The task was to find a crystal with an ionisation energy of 5.0 eV, within 0.1 eV, among 10 sheets that contain copper. Calculations used PBE+D3(BJ) in VASP, one crystal after another.

Earlier work had computed the mean nearest-neighbour distance for all candidates. The values follow.

```
candidate	form	mean nearest-neighbour distance (Å)
CuI	turned 180°, I over I	2.592
GaCuBr4	3 layers	2.551
LiCuBr2	4 layers	2.481
Cu2WS4	single layer	2.264
CuTeBr	single layer	2.507
LiHf2CuSe5	2 layers	2.557
Cu2WSe2S2	2 layers	2.296
CuAuO4F2	single layer	1.631
CuCl2	single layer	2.285
CuAgI2	single layer	2.718
```

Earlier results for sheets that contain copper showed a pattern. Those with a larger mean nearest-neighbour distance mostly had a lower ionisation energy. This guided the choice.

1. A first calculation on CuCl2 gave an ionisation energy of 6.6 eV.
2. Above the target. A crystal with a larger mean nearest-neighbour distance was needed. We took CuAgI2 (2.718 Å), which gave 5.0 eV.

This crystal met the target of 5.0 eV. The search ended.